The aim of this search is to identify, among 8 crystals that contain nitrogen, one whose minimum direct gap equals 1.0 eV to within 0.1 eV. Each candidate was calculated individually with CP2K at the LDA level. The crystal structures had previously been relaxed with PBE.

For all candidates, the mean atomic mass is available beforehand, as listed below.

```
candidate    structure  mean atomic mass (u)
YSc2AlIn2N6         Cm                  43.3
YAl3N4            C2/m                  28.2
Si3Ge3N8            R3                  29.6
YGa3N4            C2/m                  44.3
YIn3N4            C2/m                  61.2
ScGa2BN4            Pm                  31.4
YAlGa2N4            Cm                  38.9
Sc4InN5           I4/m                  36.5
```

Previous results for crystals that contain nitrogen show a general tendency for the minimum direct gap to be smaller when the mean atomic mass is higher, and candidates were chosen with this in mind.

The calculation for YAlGa2N4, the first candidate, gives 1.9 eV. As the result exceeds the target, we turned to YGa3N4, whose mean atomic mass is higher (44.3 u). The calculated value is 1.0 eV. The search thus ends with this crystal, whose value agrees with the target of 1.0 eV within the tolerance.